Goal: a volume per atom of 14.910 Å³ (within 0.020 Å³) for Pd2SiGe (Pmn2_1), reached by changing the biaxial strain in the (010) plane. Calculations were done with PET-OMAD-S in UPET 0.3.1. Runs were only possible at -3, -2, -1 and 0 %.

The search began at −1 %. The result was 15.036 Å³.
Because stretching a crystal usually gives it more volume and the last result was too high, the next setting followed directly: −2 %. Its run gave 14.914 Å³.
This was close enough to 14.910 Å³, which ended the search after two runs.